At which strain along [001] under uniaxial stress does the volume per atom of BiSb (P2_1/m) reach 34.371 Å³, within 0.030 Å³? Calculations with MACE-MPA-0 in MACE 0.3.16 answer this. We can compute the crystal only at -3, -2, -1 and 0 %.

The search opens at 0 % with a result of 34.906 Å³. The value so far is too high. Since stretching a crystal usually gives it more volume, the next run moves to -2 %, which gives 34.557 Å³. Drawing a straight line through the two latest points puts the target near -3.1 %. At -3 %, the nearest setting we can use, the value is 34.359 Å³. The value falls inside the tolerance around the target, which ends the search after three runs.